I searched for the biaxial strain in the (100) plane that gave KLaSn2O6 (P4/mmm) a minimum direct gap of 2.1 eV within 0.1 eV, calculating each setting with PBEsol+D3 in SIESTA 5.4.2. I used structures that had been relaxed beforehand with PBEsol. The set of settings open to calculation was -1.6, -0.8, 0, +0.8 and +1.6 %, and nothing else.

The starting point was 0 %, and the run there gave 1.8 eV. The result fell short of the target, and I did not yet know which way to go, so I ran +1.6 % next to find out. It gave 1.5 eV. Drawing a straight line through the last two results put the target at roughly −1.60 %, so I ran the closest available setting, −1.6 %. It gave 2.1 eV. That matched the target of 2.1 eV within the tolerance, so I stopped.